### Finding the biaxial strain in the (001) plane that gives PtIrGe2 (Pmn2_1) a chosen density

At which biaxial strain in the (001) plane does the density of PtIrGe2 (Pmn2_1) reach 13.61 g/cm³ within 0.02 g/cm³? Determined by calculations with PET-OMat-S in UPET 0.3.1. Of all settings, only -1.6, -0.8, 0, +0.8 and +1.6 % can be used for runs.

At 0 % the value is 13.51 g/cm³.

The value so far is too low. Since stretching a crystal usually lowers its density, the next setting is -0.8 %, which gives 13.61 g/cm³.

That matches 13.61 g/cm³ within tolerance, and the search stops here, after two runs.